## A search among crystals with the wurtzite structure for a chosen minimum direct gap

Among 12 crystals with the wurtzite structure, we look for a minimum direct gap of 2.311 eV, within 0.080 eV. Calculations with TASK in GPAW 26.7.0 test the candidates one after another. All structures come from an earlier relaxation with r2SCAN.

We already have the mean atomic mass for all candidates:

| candidate | mean atomic mass (u) |
|---|---|
| CdTe | 120.00 |
| GaP | 50.35 |
| AlN | 20.49 |
| ZnTe | 96.49 |
| InN | 64.41 |
| BP | 20.89 |
| AlP | 28.98 |
| ZnO | 40.69 |
| AlAs | 50.95 |
| InP | 72.90 |
| GaN | 41.87 |
| CdSe | 95.69 |

For crystals with the wurtzite structure, earlier results help. When the mean atomic mass is higher, the minimum direct gap is mostly smaller. The choice follows this trend. For GaN, the first candidate, the calculation gives 3.091 eV. The value is above the target. Next is InN, with a higher mean atomic mass of 64.41 u. It gives 0.472 eV. Next comes a linear estimate: a mean atomic mass of about 48.58 u. That points to GaP, whose mean atomic mass is 50.35 u. It gives 2.329 eV. This is within the tolerance. It is the crystal we were looking for.